The task is to find, among 11 crystals of space group R-3, a crystal whose bulk modulus is 143 GPa to within 6 GPa. Candidates are computed one by one with PBE in Quantum ESPRESSO.

From earlier calculations, the candidates have these values of volume per atom:

| candidate | volume per atom (Å³) |
|---|---|
| CaPdBr6 | 29.982 |
| MgGeO3 | 10.106 |
| BePdF6 | 10.740 |
| Li2NbBiO6 | 11.596 |
| Li2WGeO6 | 9.813 |
| Li2TaSbO6 | 10.815 |
| La2AlBiO6 | 14.185 |
| La2AlGaO6 | 11.679 |
| Li2TaNbO6 | 10.847 |
| Cs8BaPbBr12 | 46.577 |
| MgCoO3 | 9.641 |

We choose with a rule drawn from earlier results for crystals of space group R-3: a larger volume per atom mostly means a lower bulk modulus.

Our first choice is Li2WGeO6. Its bulk modulus is 160 GPa.

That is too high, so next we take a crystal with a larger volume per atom: La2AlBiO6, whose volume per atom is 14.185 Å³. It gives 118 GPa.

A linear estimate based on the last two results suggests a volume per atom of about 11.583 Å³. We therefore calculate Li2NbBiO6, whose volume per atom of 11.596 Å³ is the nearest remaining, and find 118 GPa.

Since this falls short, we choose a candidate with a smaller volume per atom, namely MgGeO3 (10.106 Å³). Its result is 164 GPa.

Too high. The next candidate, Li2TaNbO6, has a larger volume per atom (10.847 Å³) and gives 143 GPa.

This result is within the tolerance of the target value, so the search stops, having needed five runs.